# Finding the biaxial strain in its plane that gives a target ionisation energy for Sn2TeSe (single layer)

The aim is the biaxial strain in its plane at which Sn2TeSe (single layer) has an ionisation energy of 4.10 eV (tolerance 0.03 eV). Runs were done with PBEsol in GPAW 26.7.0. Only -1, 0, +1 and +2 % can be run, and nothing in between.

The initial calculation at +2 % gives 4.33 eV.

Result of the first run is too high, and it was taken at the outermost setting. The search therefore continues on the only side left, with 0 %, giving 4.04 eV.

The target lies between the results at 0 % and +2 %, so next is +1 %: 4.19 eV.

No setting hits the target. 0 % and +1 % are neighbours and bracket 4.10 eV, but neither result is within the tolerance. The closest is 0 %, at 4.04 eV. Linear interpolation between the two puts the target at about +0.4 %.